## The share of Si replaced by Bi at which Ti3PdSi4 (Pm) reaches a given lattice parameter a

At which share of Si replaced by Bi does the lattice parameter a of Ti3PdSi4 (Pm) reach 5.29 Å, within 0.02 Å? Calculations with PBEsol in VASP 6.6.1 answer this. Runs are possible only at 0, 6.25, 12.5 and 25 %.

At 12.5 %, the first run gives 5.16 Å. This is too low. One run does not show which way to go. So a second run is made at 6.25 %. It gives 5.08 Å. From the last two runs, a straight line puts the target at about 22.7 %. The nearest setting is 25 %. There we get 5.28 Å. The run at 25 % gives 5.28 Å, which meets the target of 5.29 Å.

For reference, the table below shows each run in turn.

```
share replaced (%),a (Å)
12.5,5.16
6.25,5.08
25,5.28
```